# Tuning the maximum zone-centre phonon frequency without LO shift of RuO2 (rutile) by biaxial strain in the (110) plane

Calculations with r2SCAN, done in the unnamed plane-wave code, are used to find the biaxial strain in the (110) plane at which the maximum zone-centre phonon frequency without LO shift of RuO2 (rutile) comes to 696.12 cm⁻¹, within a tolerance of 1.00 cm⁻¹. For reference, the available settings are -1.5, 0, +1.5 and +3 %, and no others.

The first run, at +3 %, gives 693.07 cm⁻¹. Since the first run already used the outermost setting and fell short, only one side of the range is left to try. With 0 %, the value comes out at 710.61 cm⁻¹. The target lies between the results at 0 % and +3 %, so the next run is at +1.5 %, between the two. It gives 696.03 cm⁻¹. This lies within the tolerance, so the search ends after three runs.